Search over pressure for a chosen lattice parameter a of ZrHf (Cmmm)

This section searches for the pressure at which ZrHf (Cmmm) has a lattice parameter a of 3.15 Å, within 0.01 Å. The runs use PBE in VASP. The data set covers 0, 1.5, 3 and 4.5 GPa and no intermediate settings.

First, at 0 GPa: 3.20 Å. The value so far is too high. Since pressure usually shortens the lattice parameters, the next run uses 1.5 GPa, which gives 3.18 Å. Moving the same way, only further, the next run is at 3 GPa and gives 3.17 Å. Still short of the target, though in the right direction. Going on to 4.5 GPa gives 3.15 Å. With the target of 3.15 Å met within the tolerance, the search ends.